This study searches among 13 crystals of four elements for one with a volume per atom of 12.7 Å³, to within 0.6 Å³, calculating candidates one by one with PBE in VASP 6.6.1.

The mean atomic mass is already known for each candidate and is listed in the following table.

```
candidate    structure  mean atomic mass (u)
TaBiN2Cl2         Cmmm                 81.47
YSc2InN4         I-4m2                 43.71
Nd3Y5Zn2Fe2      F-43m                 93.31
HfTaNb2Si4        Pmmm                 82.20
TiNbSiC         P4/mmm                 45.22
ZrSnSe2S2           C2                 72.00
Ni3Ag2AuSn2       Pmm2                103.28
Y4Ni16B3C        P-6m2                 55.80
Ca3Ag3BiP2         P-6                 79.42
ZrZnTl2S4         C2/m                 86.70
VFe21WC6         F-43m                 51.02
MgCd3Se2S2       P-42m                 72.95
AuSnTeSe           R3m                130.56
```

Previous work on crystals of four elements indicates that a higher mean atomic mass usually accompanies a larger volume per atom. This relation helps decide which candidate to try next.

Starting with HfTaNb2Si4, we obtain 16.3 Å³.

Since the last result is too high, ZrSnSe2S2 is chosen next for its lower mean atomic mass of 72.00 u. The calculation gives 33.5 Å³.

The result for ZrSnSe2S2 moved away from the target, contrary to the rule of thumb, so the mean atomic mass is evidently not all that counts. The search continues. To bring the value down toward the target, we move to a lower mean atomic mass with YSc2InN4, whose mean atomic mass is 43.71 u. Its result is 12.8 Å³.

That value is close enough to the target of 12.7 Å³, so this crystal is the one sought.